To answer at which pressure the lattice parameter c of CaCo2SnO6 (R32) reaches 12.334 Å within 0.020 Å, runs with PET-OMat-S in UPET 0.3.1 are carried out. Within this work, runs are possible at 0, 3, 6 and 9 GPa and at no other settings.

The first run, at 0 GPa, gives 12.641 Å.

It is known that pressure usually shortens the lattice parameters. With the present value too high, the next run therefore uses 3 GPa, which yields 12.505 Å.

From a straight line through the last two points, about 6.8 GPa should reach the target. Running at the nearest setting, 6 GPa, gives 12.384 Å.

Although the last step moved toward the target, it fell short, and 9 GPa is tried next, giving 12.278 Å.

The search ends without a match. Between 6 GPa and 9 GPa, which are neighbours among the available settings, the result passes the target of 12.334 Å, yet both values stay outside the tolerance. Of the two, 6 GPa comes closest, at 12.384 Å, and linear interpolation places the target near 7.4 GPa.